Which of these 14 crystals that contain cadmium reaches a formation energy of -0.466 eV/atom, to within 0.060 eV/atom? Candidates were calculated one by one, PBE in VASP 6.6.1. Earlier calculations give the following mean nearest-neighbour distances for the candidates:

| candidate | mean nearest-neighbour distance (Å) |
|---|---|
| MgCdMo2O8 (P2) | 1.89 |
| CdAs (Pbca) | 2.58 |
| Cd2SiGeO6 (R3) | 1.91 |
| MnCd3 (P4/mmm) | 3.00 |
| CdHgAsBr (R3m) | 2.69 |
| CdAuSn2 (P-3m1) | 2.88 |
| CdBi2O6 (Pmn2_1) | 2.15 |
| Cd6TeSe4S (Cm) | 2.66 |
| MgZnCd2Sn4O12 (R3) | 2.09 |
| CaCdCo4O8 (F-43m) | 1.98 |
| MgZnCd2Te4 (I-4) | 2.75 |
| CdPbSe2 (I4/mcm) | 2.87 |
| Zn3CdO4 (Pm-3m) | 2.24 |
| ZnCd2Te3 (P-3m1) | 2.98 |

Earlier results for crystals that contain cadmium show that those with a larger mean nearest-neighbour distance mostly have a higher formation energy. That guides the choice here.

1. CdBi2O6 first: -0.781 eV/atom.
2. That is below target. Next is Zn3CdO4, with a larger mean nearest-neighbour distance of 2.24 Å. Result: -1.133 eV/atom.
3. The rule of thumb fails for Zn3CdO4: its result is further from the target, so mean nearest-neighbour distance is not all that counts. Since the value is too low, a larger mean nearest-neighbour distance is needed. Cd6TeSe4S, with 2.66 Å, gives -0.585 eV/atom.
4. Fitting a line through the last two results gives a mean nearest-neighbour distance of roughly 2.75 Å. Of the remaining crystals, MgZnCd2Te4 comes closest with 2.75 Å, and gives -0.558 eV/atom.
5. Too low, so next a crystal with a larger mean nearest-neighbour distance: CdPbSe2 (2.87 Å), which gives -0.447 eV/atom.

This crystal meets the target within the tolerance. Total: five runs.